### Screening of crystals of space group P6_3/mmc for bulk modulus

The aim is to find, among 8 crystals of space group P6_3/mmc, one with a bulk modulus of 140 GPa to within 10 GPa. Candidates are calculated one after another using AM05 in SIESTA 5.4.2. Earlier calculations give the mean nearest-neighbour distance of each candidate, as listed below.

| candidate | mean nearest-neighbour distance (Å) |
|---|---|
| ScSb | 2.87 |
| NbP | 2.43 |
| C | 1.54 |
| Ge | 2.48 |
| WN2 | 1.64 |
| MoN2 | 1.62 |
| Sn | 2.85 |
| ScN | 2.14 |

Previous results show a trend within crystals of space group P6_3/mmc: a larger mean nearest-neighbour distance mostly goes with a lower bulk modulus. The search uses this to choose.

First in line is MoN2. Its calculated bulk modulus is 350 GPa. Because the last result is too high, NbP is chosen next for its larger mean nearest-neighbour distance, 2.43 Å. It yields 147 GPa. With this value inside the tolerance, the search is complete after two runs.